Crystals that contain cobalt: which one has the wanted density

The target is a density of 9.1 g/cm³, with a tolerance of 0.2 g/cm³. There are 13 crystals that contain cobalt to choose from. Each density comes from an r2SCAN+rVV10 calculation in the unnamed plane-wave code.

The mean atomic mass is already known for each candidate. It is listed below.

```
candidate      structure  mean atomic mass (u)
TiCoAs      half-Heusler                 60.57
MnCo5Ni2          I4/mmm                 58.37
CoNiPtSi3            R3m                 66.16
SrCo3O4            Pm-3m                 41.05
CoBr2          CdI2 type                 72.91
TiCo           CsCl type                 53.40
V2CoO4            spinel                 32.12
Co2C                Pnnm                 43.29
Co3NiSi4              R3                 43.48
MgCd3Co2O6          P31m                 47.95
In2Co               Fddd                 96.19
Al3Co2Ag          P4/mmm                 51.11
Co3W          Cu3Au type                 90.16
```

The choice of candidate relies on earlier results for crystals that contain cobalt. In those results, the density is mostly higher where the mean atomic mass is higher. First, TiCoAs is calculated. It gives 7.1 g/cm³. The value is too low. The next crystal, CoBr2, has a higher mean atomic mass of 72.91 u. The result is 5.0 g/cm³. CoBr2 did not follow the tendency. Its result is further from the target. The mean atomic mass is not the whole story, and the search goes on. With the last result too low, In2Co is chosen next for its higher mean atomic mass of 96.19 u. Its calculation gives 9.0 g/cm³. The result is within the tolerance of the target. This crystal is the answer, found after three runs.